We want to know at which strain along [111] under uniaxial stress the density of GaN (rock salt) comes to 7.05 g/cm³, allowing a deviation of 0.01 g/cm³. Calculations with PBE in ABINIT 10.8.3 give the answer. Keep in mind that the settings are fixed in advance. Only -0.8, 0, +0.8 and +1.6 % can be used.

As a starting point, we take 0 %. The result is 7.13 g/cm³. We know that stretching a crystal usually lowers its density. With the current value too high, this points to +0.8 % as the next setting, which gives 7.09 g/cm³. The last two runs define a straight line, which crosses the target at about +1.60 %. At +1.6 %, the nearest available setting, the result is 7.05 g/cm³. Since this is close enough to 7.05 g/cm³, the search is complete.